## Ionisation energy among films with (11-20) faces

The target is an ionisation energy of 6.03 eV, within 0.07 eV. The candidates are 12 films with (11-20) faces. They are calculated one after the other with HSEsol in VASP. Before these calculations, the structures had been relaxed with PBE. Below are the candidates with their band gap, taken from earlier calculations.

| candidate | crystal structure | film | band gap (eV) |
|---|---|---|---|
| BaYbPBr(11-20) | R3m | 4.4 Å | 1.9 |
| Al2SbAs(11-20) | P3m1 | 4.2 Å | 2.3 |
| ZnCdTe2(11-20) | P3m1 | 9.0 Å | 2.5 |
| B2SbAs(11-20) | P3m1 | 3.6 Å | 1.7 |
| Mg3SeO2(11-20) | P-3m1 | 9.9 Å | 0.6 |
| AlIn2AsP2(11-20) | P3m1 | 6.2 Å | 1.3 |
| MgAlGaO4(11-20) | R3m | 6.3 Å | 4.0 |
| AlGaSbAs(11-20) | P3m1 | 8.5 Å | 1.7 |
| GeTe(11-20) | R3m | 6.3 Å | 1.0 |
| AlIn2As3(11-20) | P3m1 | 8.5 Å | 1.7 |
| Si2Ge(11-20) | P3m1 | 3.9 Å, H-capped | 2.8 |
| ZnTe(11-20) | wurtzite | 8.7 Å | 2.8 |

For films with (11-20) faces, band gap and ionisation energy mostly rise together in earlier results. A larger band gap thus points to a higher ionisation energy. This rule is limited to films with (11-20) faces. We start with AlIn2As3(11-20), which gives 5.56 eV. This is too low. The next candidate should have a larger band gap. Al2SbAs(11-20), at 2.3 eV, gives 5.94 eV. A straight line through the two latest results hits the target at a band gap of roughly 2.4 eV. The best match left is ZnCdTe2(11-20) with 2.5 eV. Its value is 5.99 eV. Its result lies within the tolerance of the target value, 6.03 eV. This crystal is the one sought.